This section asks what pressure brings the volume per atom of HfSi3C4 (P3m1) to 11.721 Å³. A tolerance of 0.020 Å³ applies, and the calculations use PBE in Quantum ESPRESSO 7.5. The accessible settings are limited to 0, 1.5, 3 and 6 GPa.

A first run at 0 GPa gives 11.897 Å³.

The value so far is too high. It is known that pressure lowers the volume per atom. The next run therefore uses 1.5 GPa, which gives 11.801 Å³.

Drawing a straight line through the two latest points places the target near 2.8 GPa. The run is made at 3 GPa, the nearest available setting, and gives 11.710 Å³.

This meets the target of 11.721 Å³ within the tolerance. Three runs were needed in total.